A crystal with a mean nearest-neighbour distance of 1.7538 Å, within 0.0400 Å, was sought among 11 crystals of three elements. The mean nearest-neighbour distance was calculated for one candidate after another with r2SCAN in VASP.

For each candidate, the mean atomic mass, which was known beforehand, is given in the following table.

| candidate | structure | mean atomic mass (u) |
|---|---|---|
| SnPbTe2 | P4/nmm | 145 |
| ZrNi2Sn | Heusler | 82 |
| W3Mo2Si10 | Fmmm | 68 |
| CuPN2 | I-42d | 31 |
| ZnCd2Te3 | I-4m2 | 112 |
| Nb2AsN | Pc | 69 |
| TaNiB2 | Pnma | 65 |
| SnPb3O | Pm-3m | 151 |
| RbPbCl3 | cubic perovskite | 80 |
| Co3Ir5Mo8 | Fmm2 | 119 |
| HfTiN2 | P-3m1 | 64 |

The candidates were chosen with the help of earlier results for crystals of three elements, in which a higher mean atomic mass mostly goes together with a larger mean nearest-neighbour distance.

The first calculation was done for Nb2AsN and gave a mean nearest-neighbour distance of 2.2186 Å.

To bring the result down, CuPN2 was taken next, as its mean atomic mass of 31 u is lower. It gave 1.7571 Å.

This crystal is therefore the one that was looked for, and the search was ended there.